# Finding the pressure at which AlIn5P6 (P-4m2) reaches a target lattice parameter c

The question addressed here is the pressure needed for the lattice parameter c of AlIn5P6 (P-4m2) to reach 16.93 Å within 0.02 Å. It is answered by PBEsol calculations run in GPAW 26.7.0. Calculations are available only at 0, 1.5, 3 and 6 GPa.

Beginning at 0 GPa, the calculation returns 17.38 Å.

It is known that pressure usually shortens the lattice parameters. Given a result that is too high, the search continued with 1.5 GPa, which gave 17.26 Å.

A straight line through the previous two results crosses the target at about 5.6 GPa. Taking the nearest available setting, 6 GPa, yields 16.94 Å.

This satisfies the tolerance around the target 16.93 Å, and the search concludes after three runs.